## A search over strain along [100] under uniaxial stress for a chosen volume per atom of Si11Ge3 (Imm2)

For Si11Ge3 (Imm2), the question was at which strain along [100] under uniaxial stress its volume per atom would equal 20.54 Å³, to within 0.04 Å³. Runs with r2SCAN in VASP were made to answer it. The calculations were restricted to the settings -1.5, 0, +1.5 and +3 %, and no other values were accessible.

Starting at 0 %, the first result was 20.65 Å³.

The result up to this point had been too high. As stretching a crystal usually gives it more volume, -1.5 % lay on the side that should correct this, and it gave 20.46 Å³. Although the target of 20.54 Å³ fell between the results for the neighbouring settings -1.5 % and 0 %, both missed it by more than the tolerance. The best of them was -1.5 %, which gave 20.46 Å³. A linear estimate put the target at about -0.9 %.